Identification of a crystal with a specified formation energy among crystals that contain aluminium

Among 10 crystals that contain aluminium, a crystal with a formation energy of -2.233 eV/atom (tolerance 0.060 eV/atom) was sought. Each candidate was calculated in turn with SevenNet-0 in SevenNet.

Earlier calculations had given the following values of volume per atom for the candidates.

```
candidate,structure,volume per atom (Å³)
AlBP2,P-4m2,15.84
ZnAlGaO4,Imma,10.28
AlCuPd2,Pmma,14.02
Al12W,Im-3,16.79
Al2PN,R-3m,11.72
AlGaIn2Se6,Cm,25.32
Al2Ga2Sb3P,Pm,27.47
TaAlRu2,P4/mmm,14.68
Ti4Al2CN,P-3m1,13.65
AlInCu2O4,C2/m,12.27
```

The choice was guided by earlier results for crystals that contain aluminium, among which a larger volume per atom mostly went with a higher formation energy.

The first candidate was TaAlRu2, with a formation energy of -0.638 eV/atom. Too high. The next candidate, ZnAlGaO4, had a smaller volume per atom (10.28 Å³) and gave -2.227 eV/atom. This crystal fulfilled the target, -2.233 eV/atom, and the search ended after two runs.